Tuning the band gap of NaCNO (R3m) through the pressure

The pressure is varied until the band gap of NaCNO (R3m) lies within 0.02 eV of 8.23 eV. The band gap is obtained with GLLB-SC in GPAW. The structures were not relaxed with the method used here but with PBEsol. Only the settings 0, 4, 8 and 12 GPa are available for calculation.

At 4 GPa, the first run yields 8.11 eV. The value lies too low. To find which way to go, the next run is at 0 GPa, and it gives 8.23 eV. The deviation from 8.23 eV is within the tolerance. In total, the search took two runs.